**Adjustment of biaxial strain in the (001) plane to obtain a prescribed density for Al4Cu3Pt (P4/mmm)**

This section describes a search for the biaxial strain in the (001) plane that brings the density of Al4Cu3Pt (P4/mmm) to 7.476 g/cm³, with a tolerance of 0.020 g/cm³. All runs use PET-MAD-S 1.6 in UPET. Only the settings -1.5, 0, +1.5 and +3 % are available for runs.

The search is started at 0 %, where 7.638 g/cm³ is found. So far the result is too high. It is known that stretching a crystal usually lowers its density. The search is therefore moved to +1.5 %, and 7.543 g/cm³ is obtained. The last two runs are joined by a straight line, which meets the target at roughly +2.6 %. A run at +3 %, the nearest available setting, yields 7.431 g/cm³. Neither +1.5 % nor +3 % gives a result within the tolerance, although the target of 7.476 g/cm³ lies between their results and no setting exists between them. The nearest result is 7.431 g/cm³, obtained for +3 %. By straight-line interpolation, the target would be reached at about +2.4 %.